**On the choice of strain along [001] under uniaxial stress for a given density of Fe3NiB4 (Imm2)**

The aim is to find the strain along [001] under uniaxial stress at which the density of Fe3NiB4 (Imm2) reaches 7.257 g/cm³, within 0.004 g/cm³. This is determined by a series of PBEsol calculations in VASP 6.6.1. Within this study, a crystal can be evaluated at -3, -2, -1 and 0 % only.

The search begins at -3 %, where the result is 7.284 g/cm³.

The result up to this point is too high. Given that stretching a crystal usually lowers its density, the setting -2 % is examined next. It gives 7.255 g/cm³.

With this result inside the tolerance, the search is complete after two runs.